Which of the crystals of four elements comes closest to a target mean nearest-neighbour distance?

Problem: among 14 crystals of four elements, find one with a mean nearest-neighbour distance within 0.0200 Å of 2.5423 Å. Method: PW91, in SIESTA, calculating one candidate after another.

The mean atomic mass is already known for every candidate, as listed below.

| candidate | mean atomic mass (u) |
|---|---|
| LiYTi2O6 (Pmn2_1) | 29 |
| CaGaGeH (P3m1) | 46 |
| ScGa2B3N6 (P3m1) | 25 |
| HfNb2WN2 (P4mm) | 96 |
| YAlIn2N4 (R-3m) | 50 |
| Hf2TiMoO8 (Cm) | 52 |
| ZrTiPb2O6 (P4mm) | 65 |
| Ti4VCN4 (R3m) | 31 |
| LiCr4BiO8 (I-4m2) | 39 |
| YScPt2Bi2 (P-4m2) | 157 |
| LaTiSeO2 (P4/mmm) | 60 |
| TiTaNbCo9 (P4mm) | 71 |
| KNaZn2F6 (Fm-3m) | 31 |
| Ti2VWO8 (Pmmm) | 38 |

Among crystals of four elements, a higher mean atomic mass mostly goes with a larger mean nearest-neighbour distance, according to earlier results. This helps us choose the next candidate.

For the first candidate, LiYTi2O6, we obtain a mean nearest-neighbour distance of 1.9369 Å. This is too low, so we turn to a crystal with a higher mean atomic mass: TiTaNbCo9, with 71 u. It gives 2.5378 Å. The result fits the target of 2.5423 Å, so this is the crystal we wanted. In all, the search took two runs.